The task in this entry is to find the biaxial strain in the (001) plane at which the in-plane stress of SrCaTiMnO6 (Pmmm) comes to 2.9 GPa, with a tolerance of 0.6 GPa. I use PBEsol in Quantum ESPRESSO. Calculations can be done at -1.5, -0.75, +0.75 and +1.5 % and at no other settings.

The run at −0.75 % comes first and gives −2.9 GPa. The value so far is too low. Since more stretching needs more tensile stress, I move to +1.5 %, which gives 5.3 GPa.

The linear estimate through the last two points is +0.84 %. Taking the nearest available setting, +0.75 %, I obtain 2.8 GPa. This is within the tolerance, so I stop here.

The following table collects the runs I have described, kept in the order I ran them.

```
strain (%)  in-plane stress (GPa)
−0.75                        −2.9
1.5                           5.3
0.75                          2.8
```